### Adjusting the share of Zr replaced by Hf to reach a target band gap in BaZrO3 (cubic perovskite)

The task was to determine the share of Zr replaced by Hf that brings the band gap of BaZrO3 (cubic perovskite) to 5.166 eV within 0.010 eV. I used HSE06@PBE in GPAW 26.7.0 for this. For the structures themselves, I relied on an earlier relaxation with LDA. The calculations can only be carried out at 0, 25, 50 and 75 %, so the answer is limited to these settings.

At 50 %, the first calculation gave 5.234 eV. This value is too high. As one run does not show which way to go, I tried 0 % next, which gave 5.096 eV. On a straight line through the two latest runs, the target falls at about 25 %. The run at 25 %, the closest available, gave 5.163 eV. With this result the target is met within the tolerance, after three runs.